Which of 14 crystals that contain molybdenum has a formation energy of -0.5829 eV/atom, within 0.0200 eV/atom? Candidates are calculated one by one, using PET-OMAD-S in UPET.

Previous calculations provide the mean nearest-neighbour distance for each candidate, as follows.

```
candidate           mean nearest-neighbour distance (Å)
Ti2Pd3MoGe3 (Amm2)                                2.527
Mo5Ge3 (I4/mcm)                                   2.542
NbVMo2 (F-43m)                                    2.703
WMo3 (Fm-3m)                                      2.716
ZrMoSiGe (P4/mmm)                                 2.667
Rh3Mo (P6_3/mmc)                                  2.667
InMo3Te3 (P6_3/m)                                 2.834
IrMo (Pmma)                                       2.702
TiMoSiGe (P3m1)                                   2.553
W3Mo5N8 (P-3m1)                                   2.146
Nb2WMo (Cmm2)                                     2.728
Zr3MoN4 (P-6m2)                                   2.207
Nb3MoSi8 (P2/m)                                   2.640
Mo2Si3Ge (Amm2)                                   2.601
```

Among crystals that contain molybdenum, a larger mean nearest-neighbour distance has generally gone with a higher formation energy in earlier results, and the search is steered accordingly.

The first candidate is Nb2WMo, with a formation energy of -0.0243 eV/atom.

Since the value is too high, the search moves to a smaller mean nearest-neighbour distance and takes Ti2Pd3MoGe3 (2.527 Å), which yields -0.5798 eV/atom.

This is the crystal sought, and the search ends after two runs.